### Finding the strain along [1-100] under uniaxial stress at which Cs2TiF6 (P-3m1) reaches a target volume per atom

The question is at what strain along [1-100] under uniaxial stress the volume per atom of Cs2TiF6 (P-3m1) equals 18.913 Å³, give or take 0.020 Å³. Each run is a PET-OMat-S+D3(BJ) calculation in UPET. The choice is limited to -2.4, -1.2, 0, +1.2 and +2.4 %. Settings in between can't be run.

The first run, at 0 %, gives 18.841 Å³.

The value so far is too low. Since stretching a crystal usually gives it more volume, the next setting to try is +1.2 %. It gives 18.915 Å³. Good enough. The search is finished.